At which biaxial strain in the (001) plane does the maximum atomic spin moment of BaMn2As2 (I4/mmm) reach 3.245 μB, within 0.005 μB? Calculations with PBEsol in VASP 6.6.1 can answer this. Runs were possible at a fixed set of settings only. These were -1, -0.5, 0, +0.5 and +1 %.

We start at 0 %. The result is 3.203 μB. That is too low. One run does not show which way to go, so we try +1 %. It gives 3.247 μB. The value is within the tolerance. No further runs are needed. An interpolation between the runs puts the exact value of 3.245 μB at about +0.955 %.